# How to set the biaxial strain in the (100) plane so that Al2Ga6P7N (Pm) reaches a chosen volume per atom

We want the biaxial strain in the (100) plane at which Al2Ga6P7N (Pm) has a volume per atom of 19.351 Å³, give or take 0.040 Å³. The runs below use PBE in VASP. Only the following settings are available for the runs: -1.6, -0.8, 0, +0.8 and +1.6 %.

The first run, at 0 %, gives 19.547 Å³. The value so far is too high. Since stretching a crystal usually gives it more volume, the next setting to try is −1.6 %, and that gives 19.111 Å³.

A straight line through the last two runs reaches the target at about −0.72 %. The nearest available setting is −0.8 %, which gives 19.327 Å³. That is within the tolerance, so the search stops here.

Below is a summary of every calculation mentioned above, listed in the order it was done.

```
strain (%)  volume per atom (Å³)
0                         19.547
−1.6                      19.111
−0.8                      19.327
```